What pressure brings the Drude plasma energy of HfN (rock salt) to 9.629 eV? We accept anything within 0.020 eV and find it with LDA calculations in VASP. Keep in mind that runs are possible only at 0, 5, 10 and 20 GPa, and at no other setting.

First we try 0 GPa. The result is 9.507 eV. Starting at the edge of the available settings gave a value below what we want. Nothing lies past that edge, so the search can only continue inward, with 5 GPa. That run gives 9.617 eV. Close enough, so no further runs are needed.